# KLuS2 (R-3m): finding the biaxial strain in the (10-10) plane that gives a chosen mean nearest-neighbour distance

Goal: find the biaxial strain in the (10-10) plane at which KLuS2 (R-3m) has a mean nearest-neighbour distance of 2.7665 Å (±0.0040 Å). All runs used PET-OMat-S+D3(BJ) in UPET. Runs are only available at -3, -1.5, 0, +1.5 and +3 %.

A first run at 0 % gives 2.7990 Å. Since stretching a crystal usually moves its atoms apart and the value so far is too high, −1.5 % is the next setting to try. It gives 2.7766 Å.

Correct direction, too small a step. Next run at −3 %: 2.7552 Å. The target of 2.7665 Å lies between the results for −3 % and −1.5 %, which are adjacent settings, yet neither is within the tolerance. −1.5 % comes closest at 2.7766 Å. Linear interpolation puts the crossing near −2.2 %.